Finding the strain along [100] under uniaxial stress at which Ba2TaFeO6 (P4/mmm) reaches a target transverse strain

For Ba2TaFeO6 (P4/mmm), which strain along [100] under uniaxial stress brings the transverse strain to −0.3 %? We accept a result within 0.1 %. Calculations are done with PBE, using VASP. Only -2.4, -1.2, +1.2 and +2.4 % can be used as settings.

The search begins at −2.4 %, where the value is 0.8 %.

The value so far is too high. Since a crystal that is stretched in one direction usually shrinks across it, the next setting is −1.2 %. It gives 0.4 %.

The linear estimate from the last two runs is about +0.9 %. We take +1.2 %, the closest available setting. The result is −0.4 %.

This is within the tolerance. The search ends after three runs.

Table of runs, in the order made:

| strain (%) | transverse strain (%) |
|---|---|
| −2.4 | 0.8 |
| −1.2 | 0.4 |
| 1.2 | −0.4 |